Locating the target volume per atom in a screen of crystals that contain niobium

We look for a crystal among 13 crystals that contain niobium with a volume per atom of 13.07 Å³, to within 0.20 Å³. Each run covers one candidate, with PET-OMat-S in UPET 0.3.1.

For guidance, the table gives the mean atomic mass of every candidate, already known.

```
candidate    structure  mean atomic mass (u)
Ba3Nb2MnO9       P-3m1                  53.1
NbN           wurtzite                  53.5
NbPdW2Si5           Cm                  78.6
Sr2TiNbO6       P4/mmm                  41.2
TaNbSi2           R-3m                  82.5
Nb3Si5Ge4C4         Pm                  47.4
Nb7MoN8           Pmm2                  53.6
NbAl2Ru3         P-3m1                  75.0
NbPtIrW5          Pmm2                 174.9
ZrNb3N4           Pmm2                  53.2
TaNb3N4             C2                  64.5
Ta2NbMoP4         P3m1                  84.3
NbMo3            Fm-3m                  95.2
```

Among crystals that contain niobium, a higher mean atomic mass has mostly gone with a larger volume per atom in earlier results, and the choice follows this. The first candidate is NbN, with a volume per atom of 13.44 Å³. The result is above the target, so the next candidate has a lower mean atomic mass. Nb3Si5Ge4C4, at 47.4 u, gives 14.23 Å³. The result for Nb3Si5Ge4C4 moved away from the target, against the rule of thumb, so mean atomic mass is not all that counts. The search continues. Since the value is too high, we pick Sr2TiNbO6, whose mean atomic mass is lower at 41.2 u. The result is 13.02 Å³. This crystal fits the target within tolerance, so the search stops here.